Which of the crystals that contain oxygen has the wanted maximum zone-centre phonon frequency without LO shift

Among 15 crystals that contain oxygen, one with a maximum zone-centre phonon frequency without LO shift of 1229 cm⁻¹, within 20 cm⁻¹, is sought. Calculations with PBEsol in the unnamed plane-wave code are run one candidate at a time. The mean nearest-neighbour distance of every candidate is known from earlier calculations. We list them below.

| candidate | structure | mean nearest-neighbour distance (Å) |
|---|---|---|
| Lu2MgHfO6 | R3 | 2.078 |
| TaNbV2O10 | Pm | 1.773 |
| Li2WGeO6 | P4/m | 1.976 |
| LaYAl2O6 | R32 | 1.983 |
| TiO2 | Fd-3m | 1.804 |
| SiO2 | P6_522 | 1.610 |
| Si3GeO8 | Cmmm | 1.781 |
| SnSiO4 | C222_1 | 1.685 |
| Zn3CdO4 | P3m1 | 1.983 |
| Ba2ScSbO6 | P4/mmm | 2.164 |
| WSnO5 | Cm | 1.920 |
| La2ReO5 | P4/n | 2.085 |
| CdTiO3 | R-3 | 1.945 |
| LaLuO3 | R-3c | 2.210 |
| Ba3MoO6 | C2/m | 2.133 |

Earlier results for crystals that contain oxygen show a trend. Those with a larger mean nearest-neighbour distance mostly have a lower maximum zone-centre phonon frequency without LO shift. We use this to guide the choice. We start with Li2WGeO6, which gives 888 cm⁻¹. The value falls short of the target. SiO2, whose mean nearest-neighbour distance is smaller at 1.610 Å, is calculated next. It gives 1235 cm⁻¹. This matches the target of 1229 cm⁻¹. The search stops with this crystal.